This search runs through 9 crystals of four elements, one HSEsol calculation in VASP 6.6.1 at a time, until a band gap of 1.91 eV, within 0.20 eV, turns up. A prior relaxation with PBE fixes the crystal structures used here.

The search can draw on the mean atomic mass, known for all candidates and listed below.

```
candidate    structure  mean atomic mass (u)
ZrHfSi2O8         Pmmm                  37.8
AlPb2BiO6        Fm-3m                  74.6
YGaH2O4             Pm                  28.1
CaSc2HfO6       P4/mmm                  40.4
AlIn5P2N4           Cm                  59.9
Sr2TiSi2O8        P4bm                  31.3
CuAgHgI4          P222                 125.7
Cs4TaBiBr12      P-3m1                 104.5
Li2BiSbO6         P4/m                  44.1
```

For crystals of four elements, earlier results link the two properties in opposite directions: where the mean atomic mass is higher, the band gap is mostly smaller. That pattern steers the search.

1. First up is CuAgHgI4, yielding 1.58 eV.
2. To raise the value, we try Cs4TaBiBr12, with a mean atomic mass of 104.5 u, which is lower. It returns 1.82 eV.

Cs4TaBiBr12 gives 1.82 eV, close enough to 1.91 eV, so we stop here.